Target: a density of 7.94 g/cm³ for Hf2GeSnO8 (Immm), within 0.02 g/cm³. I vary the biaxial strain in the (001) plane and calculate with PBE, using VASP. Only -2.4, -1.6, -0.8 and 0 % can be computed, so I stay with those.

The first run, at 0 %, gives 7.83 g/cm³.

I need to correct a value that is too low. Given that stretching a crystal usually lowers its density, the setting to try is −0.8 %. It yields 7.94 g/cm³.

This is close enough to 7.94 g/cm³. The search ends after two runs.